I want to find the biaxial strain in the (110) plane at which GePb (zinc blende) has a density of 6.751 g/cm³, to within 0.010 g/cm³. The runs use PBE in VASP. Runs are possible only at the following settings: 0, +0.75, +1.5 and +2.25 %.

Starting at 0 %, the calculation gives 6.940 g/cm³. The value so far is too high. Since stretching a crystal usually lowers its density, the next run moves to +1.5 %, which gives 6.795 g/cm³.

The straight line through the two latest points crosses the target at roughly +1.96 %. At +2.25 %, the nearest setting, the value is 6.723 g/cm³. The search ends without a match. The target of 6.751 g/cm³ lies between the results of +1.5 % and +2.25 %, which are neighbours among the available settings, yet both fall outside the tolerance. +2.25 % comes closest, at 6.723 g/cm³. Interpolating linearly between the two gives about +1.96 % for the target.